I ask which of 11 crystals that contain nickel has a maximum zone-centre phonon frequency without LO shift of 395 cm⁻¹, within 20 cm⁻¹, and calculate the maximum zone-centre phonon frequency without LO shift for one candidate at a time with SevenNet-l3i5 in SevenNet. Each candidate's mean atomic mass is given below. These values are known before the search starts.

<table>
<tr><th>candidate</th><th>mean atomic mass (u)</th></tr>
<tr><td>Al2NiCu2 (R3m)</td><td>47.9</td></tr>
<tr><td>Co2NiAg (I4/mmm)</td><td>71.1</td></tr>
<tr><td>Ni2ReSn (Heusler)</td><td>105.6</td></tr>
<tr><td>BaCoNiAs2 (I-4m2)</td><td>81.0</td></tr>
<tr><td>Fe2CoNi (P2/m)</td><td>57.3</td></tr>
<tr><td>Co2NiCu3 (P4/mmm)</td><td>61.2</td></tr>
<tr><td>CoNiPt2Ge4 (Pm)</td><td>99.8</td></tr>
<tr><td>CoNi2B3 (Amm2)</td><td>34.8</td></tr>
<tr><td>MnNiBi2 (P-3m1)</td><td>132.9</td></tr>
<tr><td>NiSnO3 (R3c)</td><td>45.1</td></tr>
<tr><td>Ni3PtSi3Ge (Pm)</td><td>66.0</td></tr>
</table>

Earlier results for crystals that contain nickel show that those with a higher mean atomic mass mostly have a lower maximum zone-centre phonon frequency without LO shift, and I use this to guide the choice.

BaCoNiAs2 comes first and gives 221 cm⁻¹. The value falls short of the target. Next comes Fe2CoNi, with a lower mean atomic mass of 57.3 u, and it gives 326 cm⁻¹. A straight line through the last two results puts the target at a mean atomic mass of about 41.7 u. Of the candidates left, NiSnO3 comes nearest with 45.1 u, and it gives 651 cm⁻¹. That is too high, so I turn to a crystal with a higher mean atomic mass: Al2NiCu2, whose mean atomic mass is 47.9 u. It gives 391 cm⁻¹. With this result the crystal matches the target, and I stop.